This entry searches 14 crystals of space group P-4m2 for one with a minimum direct gap of 5.39 eV, within 0.20 eV. Candidates are calculated one by one with GLLB-SC in GPAW. Structures were relaxed with PBEsol before these calculations. The mean atomic mass is known for all candidates and is given here.

| candidate | mean atomic mass (u) |
|---|---|
| CaZnO2 | 34 |
| Ga2AsP | 61 |
| ScNbO4 | 34 |
| ZnCd2HgS4 | 77 |
| AlBAs2 | 47 |
| Zr3HfO8 | 48 |
| ZnBeS2 | 35 |
| GaAl3As4 | 56 |
| AlBN2 | 16 |
| Zr2SiGeO8 | 34 |
| Al4Sb3P | 63 |
| CuAgCl2 | 61 |
| AlIn3Sb4 | 107 |
| Mg2TeSe | 64 |

For crystals of space group P-4m2, earlier results indicate that the minimum direct gap is mostly smaller where the mean atomic mass is higher. The search uses this to decide which candidate to try.

Starting with ZnCd2HgS4 gives a minimum direct gap of 1.78 eV. Too low, so the search moves to a lower mean atomic mass. AlBAs2 has 47 u and gives 1.15 eV. AlBAs2 goes against the rule of thumb. Its result is further from the target. The mean atomic mass alone does not decide. The search continues. Since the result is too low, we turn to AlBN2, which has a lower mean atomic mass (16 u). It gives 5.37 eV. This is the crystal searched for. The search ends.